### Biaxial strain in the (100) plane required for a given volume per atom in ReMoO5 (Cc)

Calculations with MACE-MPA-0 in MACE 0.3.16 locate the biaxial strain in the (100) plane that brings the volume per atom of ReMoO5 (Cc) to 12.362 Å³, within 0.030 Å³. Values exist only at -2, -1, 0, +1 and +2 %, with no intermediate settings.

Run one, at 0 %, gives 12.171 Å³.
It is known that stretching a crystal usually gives it more volume. As the value obtained so far is too low, +1 % is chosen next and yields 12.342 Å³.
The result matches the target of 12.362 Å³ within the tolerance, so the search ends after two runs.